I am looking for a crystal among 10 crystals that contain sulfur whose maximum zone-centre phonon frequency without LO shift is 230.52 cm⁻¹, give or take 10.00 cm⁻¹. Each candidate is calculated separately with MACE-MPA-0 in MACE.

For each candidate I already have the mean atomic mass:

```
candidate,mean atomic mass (u)
Ba4Cu2S3O3 (Cm),68
NaAgS (I4/mmm),54
Y4BiSbS4 (P4/mmm),81
Be3CdTe2S2 (R3m),57
Ba2Ti2SO5 (Pmm2),48
SnBi2Te2S2 (I-4m2),122
CdFe4P4S (I4/mmm),49
LuScS3 (R-3c),63
Mg2Hg2SeS3 (R3m),78
In4TeSeS2 (Fmm2),91
```

Earlier results for crystals that contain sulfur show that those with a higher mean atomic mass mostly have a lower maximum zone-centre phonon frequency without LO shift. This relation guides the choice among the candidates.

1. I began with In4TeSeS2. Its maximum zone-centre phonon frequency without LO shift comes out as 303.09 cm⁻¹.
2. Since the result is above the target, I picked a crystal with a higher mean atomic mass: SnBi2Te2S2, at 122 u. It gives 226.15 cm⁻¹.

The result meets the target value 230.52 cm⁻¹, so this is the crystal I was looking for.